# Screening films with (11-20) faces that contain tellurium for a desired ionisation energy

Among 9 films with (11-20) faces that contain tellurium, one with an ionisation energy of 4.469 eV within 0.030 eV is sought. Candidates are calculated one after the other with r2SCAN using the unnamed code. Earlier calculations provide the mean nearest-neighbour distance for every candidate. These values are collected below.

\begin{tabular}{lrrr}
\hline
candidate & crystal structure & film & mean nearest-neighbour distance (Å) \\
\hline
ZnHgTeSe(11-20) & P3m1 & 6.4 Å & 2.54 \\
PbTe(11-20) & NiAs type & 11.2 Å & 3.16 \\
Cd5TeSeS3(11-20) & R3m & 6.4 Å & 2.54 \\
Zn5Te4Se(11-20) & R3m & 4.2 Å & 2.51 \\
HgZnTe2(11-20) & R3m & 11.1 Å & 2.67 \\
MgHgTe2(11-20) & R3m & 9.2 Å & 2.76 \\
MgZnHgTe3(11-20) & P3m1 & 6.7 Å & 2.69 \\
MgZn2Cd2Te5(11-20) & R3m & 6.7 Å & 2.68 \\
Hg2Pb3Te5(11-20) & – & 11 Å, Hg at the surface & 3.02 \\
\hline
\end{tabular}

As earlier results for films with (11-20) faces that contain tellurium show, those with a larger mean nearest-neighbour distance mostly have a lower ionisation energy, and this relationship informs the order in which candidates are examined.

For Cd5TeSeS3(11-20), the first crystal considered, the ionisation energy comes out as 5.865 eV. To lower the result, a candidate with a larger mean nearest-neighbour distance is selected, namely PbTe(11-20) (3.16 Å). It yields 4.455 eV. With this result, the crystal sought has been found, the target of 4.469 eV having been met after two runs.